Finding the strain along [010] under uniaxial stress at which AlGaSbP (Pmm2) reaches a given volume per atom

The question was which strain along [010] under uniaxial stress gave AlGaSbP (Pmm2) a volume per atom of 25.055 Å³, within 0.020 Å³. It was answered with calculations using PET-OMat-S in UPET. The workflow allowed runs at -3.6, -2.4, -1.2 and 0 % and at no other settings.

At 0 %, the first run gave 25.210 Å³. At this point the result was too high. It is known that stretching a crystal usually gives it more volume. The search therefore moved to -1.2 %, which gave 25.047 Å³. The result lay close enough to the target of 25.055 Å³, so the search stopped here.